### Crystals of space group C2 screened for a wanted band gap

Among 10 crystals of space group C2, we looked for a band gap of 3.56 eV, within 0.10 eV. The band gap was computed with optB88-vdW in VASP for one candidate at a time. Before these calculations, the structures were relaxed with PBE. Below, the candidates are listed with their known mean atomic mass.

```
candidate,mean atomic mass (u)
V2AuRuO7,46.54
Si4GeSnO12,27.54
Au4Br3N3,106.96
Si2SnO6,30.10
TiSi2O6,22.23
Nb5O12,38.62
Al2Ga3InAs6,68.96
V2FeAuO7,42.43
SiGe2PbO8,42.38
V2MnAuO7,42.34
```

The choice of candidates followed a trend from earlier results for crystals of space group C2. In these, the band gap mostly falls as the mean atomic mass rises.

The first calculation, for Au4Br3N3, gives 0.00 eV. The result falls short of the target. V2AuRuO7, with its lower mean atomic mass of 46.54 u, gives 0.00 eV. The value is too low. The next candidate, TiSi2O6, has a lower mean atomic mass of 22.23 u and gives 4.09 eV. A linear estimate places the target near a mean atomic mass of 25.38 u. The closest remaining candidate is Si4GeSnO12, with 27.54 u, which gives 3.60 eV. This is the crystal that was sought.